The task is to find the share of Hg replaced by Cd at which CaHg (CsCl type) has a lattice parameter a of 5.2657 Å, within 0.0030 Å. Calculations with PET-OMAD-S, run in UPET 0.3.1, provide the answer. The available runs cover 0, 33.3, 66.7 and 100 % and nothing in between.

At 66.7 %, the first calculation yields 5.3006 Å. That is too high, and a single run does not show which way to go, so a second run follows at 0 %. It gives 5.2585 Å. The target lies between the results at 0 % and 66.7 %, so the next run goes to 33.3 %, between the two. It gives 5.2759 Å. The search ends without a match. The target, 5.2657 Å, falls between the results for 0 % and 33.3 %, two adjacent settings, yet both miss it by more than the tolerance. The nearest result is 5.2585 Å, from 0 %. Drawing a straight line between the two results puts the target at roughly 14 %.